The question is at which pressure the lattice parameter a of AlB2As3 (P-6m2) reaches 3.318 Å, within 0.003 Å. It is answered by PBE+D3(BJ) calculations in VASP 6.6.1. Runs may be carried out at 0, 2, 4, 6 and 8 GPa, and at no other settings.

At 0 GPa, a value of 3.386 Å is found in the first run.

It is known that pressure usually shortens the lattice parameters. With the current value too high, the search was therefore moved to 2 GPa, which gave 3.367 Å.

Linear estimation from the last two runs points to about 7.2 GPa, so 8 GPa is used as the nearest setting. This yields 3.318 Å.

The result lies close enough to the target, and no further runs are needed. In total, three runs were made.